A crystal is sought among 12 films with (110) faces whose ionisation energy lies within 0.2 eV of 2.6 eV. The candidates are calculated in turn with r2SCAN+D3(BJ)-ATM, run in the unnamed code. The mean nearest-neighbour distance of each candidate is known from earlier calculations and is listed below.

```json
[
  {"candidate": "ScInN2(110)", "crystal structure": "P4/mmm", "film": "11.5 Å", "mean nearest-neighbour distance (Å)": 2.2383},
  {"candidate": "Rb2Se(110)", "crystal structure": "antifluorite", "film": "11.5 Å", "mean nearest-neighbour distance (Å)": 3.3931},
  {"candidate": "CdGeAs2(110)", "crystal structure": "I-42d", "film": "4.2 Å", "mean nearest-neighbour distance (Å)": 2.4106},
  {"candidate": "Ca2Ge3O8(110)", "crystal structure": "C2/m", "film": "5.1 Å", "mean nearest-neighbour distance (Å)": 1.8380},
  {"candidate": "KF(110)", "crystal structure": "rock salt", "film": "20.6 Å", "mean nearest-neighbour distance (Å)": 2.6119},
  {"candidate": "CuBSe2(110)", "crystal structure": "I-42d", "film": "7.4 Å", "mean nearest-neighbour distance (Å)": 2.1019},
  {"candidate": "GeO2(110)", "crystal structure": "rutile", "film": "6.3 Å", "mean nearest-neighbour distance (Å)": 1.8114},
  {"candidate": "ThSiO4(110)", "crystal structure": "I4_1/amd", "film": "5.0 Å", "mean nearest-neighbour distance (Å)": 1.7523},
  {"candidate": "YSc4GaN6(110)", "crystal structure": "–", "film": "9 Å, Ga at the surface", "mean nearest-neighbour distance (Å)": 2.1632},
  {"candidate": "K2NaAlF6(110)", "crystal structure": "Fm-3m", "film": "8.6 Å", "mean nearest-neighbour distance (Å)": 2.0164},
  {"candidate": "Sr2ZnAsP(110)", "crystal structure": "Cmc2_1", "film": "12.2 Å", "mean nearest-neighbour distance (Å)": 2.6255},
  {"candidate": "BSbO4(110)", "crystal structure": "I4_1/amd", "film": "4.4 Å", "mean nearest-neighbour distance (Å)": 1.5992}
]
```

For films with (110) faces, earlier results suggest that a larger mean nearest-neighbour distance usually comes with a lower ionisation energy, so the choice follows that trend.

The first candidate is Ca2Ge3O8(110). Its ionisation energy comes out as 7.2 eV.

The last value is too high. Choosing a larger mean nearest-neighbour distance leads to Sr2ZnAsP(110), with a mean nearest-neighbour distance of 2.6255 Å, which gives 2.7 eV.

This matches the target of 2.6 eV within the tolerance. The crystal sought has been found.